The aim was a Fermi velocity of 1.452 ×10⁵ m/s for FeCl2 (R-3m), to within 0.010 ×10⁵ m/s, by adjusting the biaxial strain in the (0001) plane. The calculations used LDA (VWN) in FLEUR. Structural relaxation was carried out separately, with rev-vdW-DF2, prior to these calculations. No settings other than -0.75, 0, +0.75 and +1.5 % can be used for the runs.

At 0 %, the calculation gives 1.382 ×10⁵ m/s.

That is too low, and a single run does not show which way to go, so the next run was at -0.75 %. It gave 1.456 ×10⁵ m/s.

With the result inside the tolerance, the search stops at this point.

Exactly 1.452 ×10⁵ m/s would be expected at about -0.709 %, by interpolation between the runs.